Which of 8 films with (11-20) faces has an ionisation energy of 6.2 eV, within 0.1 eV? We calculate the ionisation energy with PBEsol in the unnamed plane-wave code, one candidate at a time. Each candidate already has a calculated band gap. The values are these:

| candidate | crystal structure | film | band gap (eV) |
|---|---|---|---|
| KBrO3(11-20) | R3m | 8.9 Å | 4.152 |
| Ge3Sn(11-20) | P3m1 | 10.4 Å, H-capped | 0.795 |
| AlGa2InSb4(11-20) | R3m | 8.8 Å | 0.651 |
| Zn4SeS3(11-20) | P3m1 | 9.6 Å | 2.339 |
| ScAl2InN4(11-20) | P3m1 | 8.3 Å | 1.436 |
| K4ZnP2(11-20) | R-3m | 8.4 Å | 0.366 |
| GeSn(11-20) | P3m1 | 8.6 Å, H-capped | 0.515 |
| AlGa2In2As5(11-20) | R3m | 8.3 Å | 1.038 |

Earlier results for films with (11-20) faces show a trend: the band gaps and ionisation energies mostly rise together. This trend steers the choice of the next candidate. The first candidate is Ge3Sn(11-20), with an ionisation energy of 4.4 eV. The result falls short of the target. We move to a larger band gap and pick Zn4SeS3(11-20) (2.339 eV), which gives 5.9 eV. Since the value is too low, we choose KBrO3(11-20), whose band gap is larger at 4.152 eV. Its result is 6.6 eV. After three runs, no candidate remains in the expected range. Judging by the results and the rule behind the search, the wanted crystal should have a band gap between 2.339 eV and 4.152 eV. No untried crystal lies there. The closest result comes from Zn4SeS3(11-20), with 5.9 eV.